## Searching over strain along [001] under uniaxial stress for a target uniaxial stress in Si4Ge5Sn (I-4)

For Si4Ge5Sn (I-4), we look for the strain along [001] under uniaxial stress that gives a uniaxial stress of -1.8 GPa (within 0.2 GPa). Calculations with LDA in CP2K 2026.2 will tell us. Our choice is limited to -1.6, -0.8, +0.8 and +1.6 %. Any other setting is outside what we can compute.

We begin with a run at -0.8 %. It returns -0.9 GPa. Physics tells us that more stretching needs more tensile stress. The value is too high, so we step to -1.6 %. The result is -1.7 GPa. This is within the tolerance, and the search ends. In total we made two runs.